This search looked for the biaxial strain in the (100) plane at which Sr2TiVO6 (P4/mmm) had a volume per atom of 11.793 Å³, within 0.020 Å³. All runs used PBE in VASP. Calculations were possible only at -0.8, 0, +0.8 and +1.6 %, so the search was restricted to these settings.

The search began with a run at 0 % and a result of 11.926 Å³. The result was too high, and it is known that stretching a crystal usually gives it more volume. The search therefore moved to −0.8 %, which gave 11.795 Å³. This met the requirement, and no further runs were made.